# Picking a crystal from crystals that contain gallium by its formation energy

The question is which of 13 crystals that contain gallium has a formation energy of -1.56 eV/atom, within 0.06 eV/atom. I calculated candidates one at a time using LDA in CP2K 2026.2.

The table below gives the mean nearest-neighbour distance of each candidate, taken from earlier calculations.

| candidate | mean nearest-neighbour distance (Å) |
|---|---|
| Ga6Se7 (P2_1/m) | 2.5240 |
| AlGa4AsP4 (Cm) | 2.3485 |
| ZnGaCu (Pmmm) | 2.4570 |
| GaInS2 (Pmn2_1) | 2.3704 |
| Ga3In2As5 (R3m) | 2.4790 |
| GaAl3N4 (P-43m) | 1.8846 |
| Ga8Te3Se3S2 (P3m1) | 2.4497 |
| GaIn3Cu4O8 (C2/m) | 1.8923 |
| Al3Ga4N7 (R3m) | 1.8982 |
| GaIn3Bi2Sb2 (Cm) | 2.7421 |
| AlGa3SbN3 (Pmm2) | 2.0123 |
| GaIn2AsP2 (P3m1) | 2.4492 |
| Sc2Al2GaN5 (Imm2) | 1.9277 |

The choice follows a trend seen earlier among crystals that contain gallium, where a larger mean nearest-neighbour distance mostly goes with a higher formation energy.

The search starts at GaInS2, whose formation energy is -0.67 eV/atom. Above the target, so I went to a smaller mean nearest-neighbour distance. GaIn3Cu4O8 (1.8923 Å) gives -1.33 eV/atom. That is too high, so next is a crystal with a smaller mean nearest-neighbour distance: GaAl3N4, with 1.8846 Å. It gives -1.53 eV/atom. This crystal is the match, and the search is finished after three runs.